We seek the biaxial strain in the (001) plane at which CaGaN (P4/nmm) has an in-plane stress of 1.3 GPa (tolerance 0.3 GPa). The in-plane stress is calculated with PBEsol, using VASP. The runs are restricted to -1.6, -0.8, +0.8 and +1.6 %, and no other settings are available.

The first run, at −0.8 %, gives −1.5 GPa. At present the value is too low. It is known that more stretching needs more tensile stress, so the search moves to +1.6 %. This gives 2.6 GPa. Linearly, the target would lie at about +0.84 %. The closest setting available is +0.8 %. It gives 1.4 GPa. That lies within the tolerance, and the search is complete after three runs.